Using PBE in Quantum ESPRESSO, the density of ScInN2 (R-3m) is calculated at several values of the biaxial strain in the (0001) plane until it comes to 6.38 g/cm³, within 0.02 g/cm³. Only the following settings can be run: -2.4, -1.2, 0, +1.2 and +2.4 %.

The first run, at +1.2 %, gives 6.27 g/cm³. Current value: too low. Because stretching a crystal usually lowers its density, the search moves toward −1.2 %. Result: 6.49 g/cm³. From the last two results, a straight line meets the target at roughly 0.0 %. The run at 0 %, the closest available, gives 6.38 g/cm³. The result falls within the tolerance. No further runs are needed.